**Share of Sb replaced by Bi and the density of InSb (zinc blende)**

Target: a density of 6.6 g/cm³ ± 0.1 g/cm³ for InSb (zinc blende). Setting varied: share of Sb replaced by Bi. Method: LDA in CP2K. Runs are available only at 0, 25, 50, 75 and 100 %.

We begin at 0 % and obtain 5.8 g/cm³.

A run at one limit of the range gave a value that is too low. The search can only move inward from there. Next comes 50 %, with a result of 6.6 g/cm³.

This meets the target of 6.6 g/cm³ within the allowed deviation. No further runs are needed.